For TiRuTe (half-Heusler), I look for the biaxial strain in the (111) plane at which the volume per atom comes to 19.178 Å³, within 0.040 Å³, using PET-OMAD-S in UPET. Keep in mind that the setup allows 0, +1.5, +3 and +4.5 % and nothing else.

Starting at 0 %, I get a value of 18.688 Å³. So far the value comes out too low. I choose +1.5 % next because stretching a crystal usually gives it more volume, and it gives 18.894 Å³. A straight line through the last two runs reaches the target at about +3.6 %. The nearest setting available is +3 %, and it gives 19.176 Å³. This meets the target 19.178 Å³ within the tolerance, so no further runs are needed.